I want the pressure at which the lattice parameter c of GeSnO4 (Cmmm) reaches 3.023 Å, within 0.001 Å. I calculate it with rigid-ion Morse in LAMMPS. I can only run the calculation at 0, 2.5, 5 and 7.5 GPa.

First run, at 7.5 GPa: 3.006 Å. So far the result is too low. I know that pressure usually shortens the lattice parameters. That points to 5 GPa, and there I got 3.015 Å. Drawing a straight line through the last two results, I expect the target at about 2.8 GPa. At 2.5 GPa, the nearest setting, the result is 3.024 Å. This is close enough to 3.023 Å. The search ends after three runs.